This search goes through 11 crystals of three elements for a formation energy of -1.094 eV/atom, within 0.070 eV/atom. r2SCAN calculations in VASP treat one candidate at a time. Known values of the mean nearest-neighbour distance, from earlier calculations:

<table>
<tr><th>candidate</th><th>mean nearest-neighbour distance (Å)</th></tr>
<tr><td>NaSrSb (half-Heusler)</td><td>3.3081</td></tr>
<tr><td>NbAlCo2 (Heusler)</td><td>2.5679</td></tr>
<tr><td>Al2NiRu (Heusler)</td><td>2.5333</td></tr>
<tr><td>TaNb4Ru5 (P2/m)</td><td>2.6416</td></tr>
<tr><td>CsCuO (I4/mmm)</td><td>2.2239</td></tr>
<tr><td>WMoO5 (I4mm)</td><td>1.8703</td></tr>
<tr><td>NbRuO4 (Pmn2_1)</td><td>1.9265</td></tr>
<tr><td>ScGaN2 (P3m1)</td><td>1.9898</td></tr>
<tr><td>MnNi6Sn (Fm-3m)</td><td>2.5676</td></tr>
<tr><td>Si2GePb5 (Cm)</td><td>2.7336</td></tr>
<tr><td>CuPd3Sn2 (Immm)</td><td>2.6799</td></tr>
</table>

The choice is guided by earlier results for crystals of three elements: where the mean nearest-neighbour distance is larger, the formation energy is mostly higher as well.

For NbAlCo2, the first candidate, the formation energy comes out as -0.489 eV/atom.

Above the target. CsCuO has a smaller mean nearest-neighbour distance, 2.2239 Å, and gives -1.087 eV/atom.

This crystal meets the target of -1.094 eV/atom, and the search ends after two runs.